We search 10 crystals of three elements for one whose effective electron mass equals 0.35 mₑ within 0.04 mₑ. Each candidate requires a calculation with PBEsol+U, carried out in Quantum ESPRESSO 7.5. Earlier calculations give the minimum direct gap for each candidate, as shown below.

```
candidate  structure  minimum direct gap (eV)
TiSiO4         F-43m                      4.5
SiGeO4          Cmmm                      3.1
MgTiO3           R3m                      3.2
SnSiO4         F-43m                      2.9
SnSiO4          Cmmm                      2.1
Mg4ZnSe5        I4/m                      1.4
HfSiO4          Cmmm                      1.8
Zr3HfO8        P-43m                      4.2
Mg4ZnO5         I4/m                      3.9
LiScO2          R-3m                      3.9
```

Earlier results for crystals of three elements show that those with a larger minimum direct gap mostly have a larger effective electron mass. This guides the choice of the next candidate.

1. The first candidate is MgTiO3, and its effective electron mass comes out as 0.42 mₑ.
2. The value is above the target, which points to a smaller minimum direct gap. Accordingly, SiGeO4 (minimum direct gap 3.1 eV) is calculated and gives 0.34 mₑ.

The result falls within the tolerance, and the search among the crystals stops here after two runs.